Among 12 films with (010) faces, I search for an electron affinity of 3.29 eV within 0.10 eV, using HSE06@PBE in GPAW for one candidate after another. The calculations start from structures previously relaxed with PBEsol. The table gives the band gap of each candidate, taken from earlier calculations.

| candidate | crystal structure | film | band gap (eV) |
|---|---|---|---|
| GaInN2(010) | Pmc2_1 | 17.5 Å | 1.45 |
| Ga3AsP2(010) | Imm2 | 5.8 Å | 0.74 |
| SrSnO2(010) | P2_1/m | 6.6 Å | 3.02 |
| Al2GaN3(010) | – | 14 Å, Al at the surface | 3.61 |
| Mg2ZnO3(010) | Immm | 8.5 Å | 4.22 |
| NaBiS2(010) | Fdd2 | 5.8 Å | 1.54 |
| Al5InAs3P3(010) | Cm | 12.0 Å | 1.71 |
| GaBSO2(010) | Ima2 | 9.0 Å | 2.18 |
| Si3Ge(010) | Imm2 | 6.4 Å, H-capped | 1.72 |
| Al2GaIn2As5(010) | Cm | 4.1 Å | 2.32 |
| LaNbO4(010) | C2/c | 11.4 Å | 5.68 |
| PdPtSe4(010) | P2_1/c | 5.9 Å | 1.64 |

My choice was guided by earlier results for films with (010) faces. In these, a larger band gap mostly comes with a smaller electron affinity.

1. Ga3AsP2(010) comes first, and its electron affinity is 4.76 eV.
2. That is too high, so I take a crystal with a larger band gap next: SrSnO2(010), with 3.02 eV. It gives 1.59 eV.
3. A linear estimate from the last two results points to a band gap near 1.80 eV. The closest remaining candidate is Si3Ge(010), at 1.72 eV, which gives 3.26 eV.

It matches the target of 3.29 eV, so the search ends with this crystal.